This section determines the biaxial strain in the (0001) plane for which WSeS (P-3m1) has a minimum direct gap of 1.368 eV, with a tolerance of 0.030 eV. The calculations were done with GPAW at the PBE+D3(BJ) level. Only the settings -1.5, 0, +1.5 and +3 % can be run.

Run 1 at 0 % gives 1.716 eV. The result exceeds the target. A second run at +1.5 %, needed to establish the direction, yields 1.529 eV. The linear estimate is +2.8 %. The next run is therefore at +3 %, and it gives 1.367 eV. The target is reached at +3 % (1.367 eV), after three runs.